Using PBE+D3(BJ) in VASP 6.6.1, I compute the minimum direct gap of one candidate after another among 11 crystals that contain sulfur until one is at 0.986 eV to within 0.030 eV.

The volume per atom for every candidate is known from previous runs. Here they are:

| candidate | volume per atom (Å³) |
|---|---|
| Hf4Se5S3 (Cm) | 23.35 |
| HfPt3S8 (C2/m) | 19.26 |
| AlGa4In3S8 (P3m1) | 23.09 |
| W3MoSe4S4 (Pmm2) | 18.56 |
| Pt2SnS6 (P-31m) | 20.19 |
| CdSnS2 (R3m) | 26.87 |
| Ga4TeSeS2 (R3m) | 24.11 |
| Zr3Se4S2 (P-3m1) | 23.48 |
| BiSbS3 (P2_1/m) | 24.72 |
| Zr2SeS3 (P-3m1) | 22.20 |
| LiAgS (Cmcm) | 17.58 |

I go by a trend among crystals that contain sulfur: a larger volume per atom usually comes with a smaller minimum direct gap.

First run: CdSnS2, with a minimum direct gap of 0.685 eV. Below target. Next candidate: BiSbS3, volume per atom 24.72 Å³, which is smaller. It gives 0.484 eV. With BiSbS3 the result got further from the target, so the volume per atom alone does not decide it. To bring the value up I chose Zr2SeS3, whose volume per atom of 22.20 Å³ is smaller. Its result is 1.013 eV. That matches 0.986 eV within tolerance, so I have my crystal.